# Locating the share of Cu replaced by Ag at which LiCuS (P4_2/mmc) reaches a target lattice parameter a

Search over share of Cu replaced by Ag for LiCuS (P4_2/mmc). Goal: lattice parameter a 4.031 Å ± 0.010 Å. Each run uses PET-OMAD-S in UPET. Runs are available only at 0, 25, 50, 75 and 100 %.

Run 1 at 25 % yields 3.985 Å.

The value is too low, and one run does not show the direction. A second run at 0 % gives 3.929 Å.

By a linear estimate the target lies at about 46 %. The next run is at the nearest available setting, 50 %: 4.059 Å.

The search stops with no accepted setting. The results for 25 % and 50 %, which are neighbouring settings, enclose the target of 4.031 Å, but both miss the tolerance. 50 % gives the nearest value, 4.059 Å. A linear estimate places the target near 41 %.

The table gives every run in chronological order.

| share replaced (%) | a (Å) |
|---|---|
| 25 | 3.985 |
| 0 | 3.929 |
| 50 | 4.059 |